## The density of ZrO2 (Pca2_1) as a function of strain along [100] under uniaxial stress

The question addressed here is at which strain along [100] under uniaxial stress the density of ZrO2 (Pca2_1) equals 5.895 g/cm³ to within 0.008 g/cm³. Calculations with r2SCAN in VASP 6.6.1 are used to answer it. The available runs are restricted to the settings -2.4, -1.2, 0, +1.2 and +2.4 %.

The search starts at +1.2 %, where the result is 5.940 g/cm³. It is known that stretching a crystal usually lowers its density. With the present value too high, the appropriate next setting is +2.4 %, and it gives 5.898 g/cm³. This meets the target within the tolerance, and the search is concluded.